Which biaxial strain in the (001) plane gives Zn4HgTeSe4 (Imm2) the wanted strain normal to the plane

The aim was to find the biaxial strain in the (001) plane at which the strain normal to the plane of Zn4HgTeSe4 (Imm2) reached -3.0 %, within 0.3 %. Calculations with PET-OMAD-S in UPET 0.3.1 were used. Runs were possible only at -2.4, -1.2, +1.2 and +2.4 %.

The search started at -1.2 %, which gave 1.5 %.

The value so far was too high. Since a crystal that is stretched in a plane usually gets thinner across it, the next run used +1.2 %, which gave -1.5 %.

From a straight line through the last two points, the target lay at about +2.4 %. A run at the nearest available setting, +2.4 %, returned -3.1 %.

The result fell inside the tolerance, so no further runs were made. The search took three runs.